NiRu (R-3m): density against biaxial strain in the (0001) plane

Goal: the biaxial strain in the (0001) plane where NiRu (R-3m)'s density comes to 10.305 g/cm³, within 0.020 g/cm³. Calculations are done with SevenNet-0 in SevenNet. We can run the calculation at 0, +1, +2 and +3 % only.

The first run is at 0 %. It gives 10.550 g/cm³. So far the value is too high. Since stretching a crystal usually lowers its density, we move to +2 %. The result is 10.311 g/cm³. This is within the tolerance. The search ends.